Search among 10 crystals that contain cobalt for a c-axis Drude plasma energy of 4.08 eV, within 0.10 eV. Method: PBEsol in VASP, one candidate per run. The Fermi velocity of each candidate is known from earlier calculations:

| candidate | structure | mean Fermi velocity (×10⁵ m/s) |
|---|---|---|
| CoNiPt2 | R3m | 3.5 |
| TiAlCo | I4mm | 2.3 |
| CoCuPt2 | I-4m2 | 2.6 |
| CoNiCuMo | I-4m2 | 2.9 |
| TaCo2Ir | P4/mmm | 3.1 |
| CoPd | P4/mmm | 3.2 |
| FeCo2Pd | P-6m2 | 2.4 |
| FeCo | P4/nmm | 3.7 |
| TaAlCoCu | P4mm | 3.6 |
| CoAg | P3m1 | 4.7 |

Guide for the choice: in earlier results on crystals that contain cobalt, those with a higher Fermi velocity mostly had a higher c-axis Drude plasma energy.

The first candidate is TaCo2Ir, with a c-axis Drude plasma energy of 4.92 eV. A candidate with a lower Fermi velocity should bring the value down. The next one is CoCuPt2, whose Fermi velocity is 2.6 ×10⁵ m/s, and it gives 4.08 eV. This crystal satisfies the search for 4.08 eV. Total: two runs.